Finding the strain along [001] under uniaxial stress at which Nb2O5 (C2/m) reached the effective electron mass we wanted

We used GPAW with GLLB-SC to work out which strain along [001] under uniaxial stress gave Nb2O5 (C2/m) an effective electron mass of 0.89 mₑ, allowing 0.01 mₑ either way. All the crystal structures had been relaxed beforehand with HSE06, and those were the structures the calculations used. Only the settings -1.2, 0, +1.2 and +2.4 % are admissible for the calculations.

Our first try was at 0 %, which came out at 0.77 mₑ. That was too low, and from one run we could not tell which way to move, so we ran a second one at +1.2 %. It gave 0.83 mₑ. A straight line through the last two runs reached the target at about +2.4 %. The nearest setting available was +2.4 %, and it gave 0.89 mₑ. This was close enough to 0.89 mₑ, so no further runs were needed.